Which of 14 crystals that contain indium had a band gap of 0.65 eV, within 0.09 eV? The band gap was calculated for one candidate at a time with LAK in VASP 6.6.1. The calculations started from structures that had already been relaxed with r2SCAN. The mean atomic mass was already known for every candidate, as the table below lists.

| candidate | structure | mean atomic mass (u) |
|---|---|---|
| Sc4InN5 | R-3m | 36.47 |
| Al3In2As3P2 | R3m | 59.73 |
| Sc2In2As3F3 | C2 | 60.13 |
| Sc2Al3InCu3O12 | Cm | 31.82 |
| Sc2Al3InCd3O12 | Cm | 38.80 |
| InB5Sb4As2 | P3m1 | 67.15 |
| Al5InN6 | P3m1 | 27.81 |
| GaIn3Sb4 | Pm-3m | 112.65 |
| GaInBi2 | R-3m | 150.63 |
| GaInN2 | I-42d | 53.14 |
| In8As5P3 | P2 | 86.63 |
| Ca2In | Pnma | 64.99 |
| In6Bi2Sb3P | Cm | 125.26 |
| In4SbAsP2 | Pmm2 | 89.74 |

Previous calculations on crystals that contain indium had shown a tendency for the band gap to be smaller when the mean atomic mass was higher. That tendency guided which candidate came next.

The first candidate was Sc2Al3InCd3O12, with a band gap of 2.50 eV.

That was too high, so the next candidate had a higher mean atomic mass: In6Bi2Sb3P, with 125.26 u. It gave 0.00 eV.

The last two points, on a straight line, placed the target at a mean atomic mass of about 102.78 u. Among those left, GaIn3Sb4 with 112.65 u came closest. Its result was 0.00 eV.

Since the value was below the target, In8As5P3 was tried next, with a lower mean atomic mass of 86.63 u. The result was 0.90 eV.

Joining the last two results with a straight line suggested a mean atomic mass near 93.86 u. In4SbAsP2, at 89.74 u, was the nearest remaining choice and gave 0.60 eV.

This was the crystal in question, since its value lay within the tolerance of the target.